The task is to find, among 13 crystals of space group P4/mmm that contain magnesium, a crystal whose shear modulus is 23.20 GPa, allowing a deviation of 3.00 GPa. We calculate the candidates one after another with PBEsol in VASP.

For each candidate, the formation energy is known from earlier calculations and is shown below.

| candidate | formation energy (eV/atom) |
|---|---|
| Mg2ZnPd | -0.415 |
| KMg4As2P | -0.621 |
| Mg2ZrTiO6 | -2.585 |
| Mg4SiGe | -0.217 |
| Ca2MgSbN | -1.021 |
| RbMg4As2P | -0.634 |
| MgCd | -0.114 |
| MgNbPt2 | -0.764 |
| CsMg4As2P | -0.656 |
| Mg5ZnS6 | -1.328 |
| YMgNO | -2.203 |
| CaMg2SbN | -0.838 |
| LaMg7 | -0.035 |

It helps to know a trend seen in earlier results for crystals of space group P4/mmm that contain magnesium: a higher formation energy usually comes with a lower shear modulus. We rely on this trend when picking candidates. Our starting candidate is RbMg4As2P, whose shear modulus is found to be 17.25 GPa. The result lies below the target. We therefore turn to CaMg2SbN, which has a lower formation energy of -0.838 eV/atom, and obtain 58.05 GPa. Assuming a straight line through the two most recent points, the target should correspond to a formation energy of about -0.664 eV/atom. We therefore calculate CsMg4As2P, whose formation energy of -0.656 eV/atom is closest, and obtain 20.72 GPa. This is the crystal we were looking for, and the search ends here after three runs.